Matching a target maximum zone-centre phonon frequency without LO shift within crystals of space group R3m

The aim is to find, among 11 crystals of space group R3m, a crystal with a maximum zone-centre phonon frequency without LO shift of 779 cm⁻¹, to within 20 cm⁻¹. Each candidate is calculated in turn with PBEsol in the unnamed code.

Known mean nearest-neighbour distances from earlier calculations, one per candidate:

```
candidate   mean nearest-neighbour distance (Å)
Al5Sb3P2                                 2.4865
TiSnPb2O6                                2.0699
Al4GaAs5                                 2.4552
ZrTiVC2                                  2.1143
InSbAsN                                  2.3649
KLiNb2O6                                 1.9801
Al3GaInAs5                               2.4678
Zn4CdTeSe4                               2.4823
MgGaInS4                                 2.4318
ZnS                                      2.3189
Cd5Te2Se3                                2.6662
```

Guide for the choice: in earlier results for crystals of space group R3m, crystals with a larger mean nearest-neighbour distance have mostly had a lower maximum zone-centre phonon frequency without LO shift.

I start with ZrTiVC2, which gives 659 cm⁻¹.

Below the target, so the next candidate should have a smaller mean nearest-neighbour distance. KLiNb2O6, at 1.9801 Å, gives 913 cm⁻¹.

A straight line through the last two results puts the target at a mean nearest-neighbour distance of about 2.0509 Å. Of those left, TiSnPb2O6 comes nearest (2.0699 Å), and it gives 774 cm⁻¹.

It matches the target of 779 cm⁻¹, and I stop after three runs.